Which of the 9 crystals that contain arsenic reaches a density of 4.77 g/cm³, within 0.20 g/cm³, follows from calculations with PET-OMAD-S in UPET, run for one candidate at a time.

Below, the table shows the mean atomic mass of each candidate, available beforehand.

| candidate | mean atomic mass (u) |
|---|---|
| In2AgAsSe2 (I-4m2) | 95 |
| Ga5As3P2 (R3m) | 64 |
| PbSbAsO6 (P312) | 56 |
| TaMoAs4 (Cm) | 96 |
| Al4GaInAs4P2 (Pmm2) | 55 |
| Mg3As2 (C2/m) | 45 |
| GaIn3As3N (Pmm2) | 82 |
| Ga3InAsN3 (P3m1) | 55 |
| Hf3As2S3 (P-62m) | 98 |

Among crystals that contain arsenic, a higher mean atomic mass mostly goes with a higher density, according to earlier results. The search uses this to choose candidates.

1. A calculation for Al4GaInAs4P2, the first candidate, gives a density of 3.97 g/cm³.
2. Too low. A candidate with a higher mean atomic mass follows, namely Ga5As3P2 at 64 u, and yields 4.88 g/cm³.

The search ends here, after two runs, with this crystal as the answer.